Searching crystals of space group C2/m for a chosen density

Task: among 12 crystals of space group C2/m, find one whose density is 7.5 g/cm³, within 0.2 g/cm³. The density comes from rev-vdW-DF2 calculations in VASP, done one at a time. The candidates and their known mean atomic masses are as follows.

| candidate | mean atomic mass (u) |
|---|---|
| AlInBr4 | 76.90 |
| Mn2CN2O2 | 25.99 |
| FePS3 | 36.60 |
| PtSnS4 | 73.67 |
| BiS2 | 91.03 |
| NbSnSe4 | 87.92 |
| AlPN2 | 21.49 |
| WMoTe3Se | 123.59 |
| CoBiS3 | 72.82 |
| Zr2Sn3Se10 | 88.55 |
| Hf2TiTe6 | 130.05 |
| Tl2SnTe3 | 151.71 |

In crystals of space group C2/m, as earlier results show, the density mostly rises with the mean atomic mass: a higher mean atomic mass goes with a higher density. This guides the search.

1. NbSnSe4 is calculated first. The result is 6.0 g/cm³.
2. That is too low, so the next candidate has a higher mean atomic mass: Hf2TiTe6, with 130.05 u. It gives 7.5 g/cm³.

With 7.5 g/cm³, Hf2TiTe6 meets the target. In total, two runs were made.